Calculations with PBE0@PBE in GPAW 26.7.0 are used to search 15 crystals that contain germanium for a band gap of 1.776 eV, within 0.060 eV. One candidate is calculated at a time. Structural relaxation was carried out in advance with rev-vdW-DF2, not with the method used for the values reported here. Each candidate is listed below together with its known mean atomic mass.

| candidate | structure | mean atomic mass (u) |
|---|---|---|
| GeSnSe2 | P2_1/m | 87.32 |
| Ge3SO6 | Cmcm | 34.59 |
| Ge4TeSe2S | Cm | 76.02 |
| Y2Ge2Te5 | P-3m1 | 106.79 |
| Ge7SnSe6S2 | Pm | 72.82 |
| Ge8TeSe4S3 | Pm | 70.04 |
| GeBi3SbS7 | P3m1 | 87.15 |
| Ge2AsF | Pmn2_1 | 59.79 |
| GePbS2 | Pmc2_1 | 85.99 |
| Ge3Sn5O8 | Cm | 58.71 |
| Ge2NF | Aem2 | 44.57 |
| Ge3PbSe3S | Pm | 86.76 |
| GeBi3SbTe7 | P3m1 | 142.88 |
| Zn5Ge3O8 | Cm | 42.05 |
| GePbO2 | Cm | 77.96 |

Within crystals that contain germanium, earlier results show a smaller band gap for most of those with a higher mean atomic mass. This serves as a guide in choosing among the candidates.

A first calculation, for Ge8TeSe4S3, gives 1.629 eV. To raise the result, the next crystal has a lower mean atomic mass: Ge2AsF, at 59.79 u. Its calculation gives 1.704 eV. Using a linear estimate from the last two results, the target corresponds to a mean atomic mass of about 49.95 u. Ge2NF is closest with 44.57 u, and its calculation yields 1.792 eV. The crystal sought has thus been found after three runs.